**Biaxial strain in the (001) plane as a means to set the volume per atom of TiNb2VO8 (Pmmm)**

Using VASP with PBEsol, we search for the biaxial strain in the (001) plane that brings the volume per atom of TiNb2VO8 (Pmmm) to 11.28 Å³ within 0.05 Å³. The accessible settings are restricted to -1.5, 0, +1.5 and +3 %.

Starting at 0 % gives 10.94 Å³. Because stretching a crystal usually gives it more volume, a value that is too low points to +3 %. It gives 11.44 Å³. Linear estimation puts the target at about +2.0 %. The nearest setting available is +1.5 %, giving 11.19 Å³. Between the adjacent settings +1.5 % and +3 %, the result crosses the target of 11.28 Å³ without either falling within tolerance. +1.5 % is closest, with 11.19 Å³. Linear interpolation gives about +2.0 %.